For MgO (rock salt), the biaxial strain in the (001) plane is sought at which the volume per atom equals 9.459 Å³ within a tolerance of 0.020 Å³. The volume per atom is calculated with PBE using CP2K. Calculations are available only at -1.6, -0.8, 0, +0.8 and +1.6 %.

The first run, at 0 %, gives 9.664 Å³. The value obtained so far is too high. Since stretching a crystal usually gives it more volume, the next setting is −1.6 %, which gives 9.461 Å³. This satisfies the tolerance. The search therefore ends, having required two runs in total.